Crystals of space group C2/m: screening for a given mean nearest-neighbour distance

This page records a search among 15 crystals of space group C2/m for a mean nearest-neighbour distance of 2.36 Å (tolerance 0.04 Å). Calculations were done one by one with PBE in GPAW 26.7.0. For each candidate the mean atomic mass is already known and given here.

| candidate | mean atomic mass (u) |
|---|---|
| Ge3Sn4 | 99.0 |
| Zr2Hf3C5 | 77.8 |
| Sc2InN3 | 41.1 |
| NiPdTe4 | 112.6 |
| W3Mo4 | 133.6 |
| SiSn3O8 | 42.7 |
| Rh2Ru3 | 101.8 |
| CdCu2SnO4 | 52.8 |
| Hg6SeS5 | 120.2 |
| Y2Sc3N5 | 38.3 |
| CsLi2AuS2 | 68.0 |
| Mn5CdTe6 | 96.1 |
| ZnSnO3 | 46.4 |
| Bi4PClO4 | 96.6 |
| MnH4Cl2O2 | 18.0 |

In earlier results for crystals of space group C2/m, the mean nearest-neighbour distance is mostly larger when the mean atomic mass is higher. This trend guides the choice. The search starts at Sc2InN3, whose mean nearest-neighbour distance is 2.25 Å. To bring the value up I chose CdCu2SnO4, with a higher mean atomic mass (52.8 u). It gives 1.94 Å. CdCu2SnO4 did not follow the rule of thumb and moved away from the target, so mean atomic mass alone does not decide it. The search goes on. To bring the value up I chose Mn5CdTe6, with a higher mean atomic mass (96.1 u). It gives 2.83 Å. By a straight line through the two latest results, the target lies near a mean atomic mass of 73.2 u. So next is Zr2Hf3C5, at 77.8 u: 2.33 Å. This crystal fits the target within the tolerance, and I stopped the search after four runs.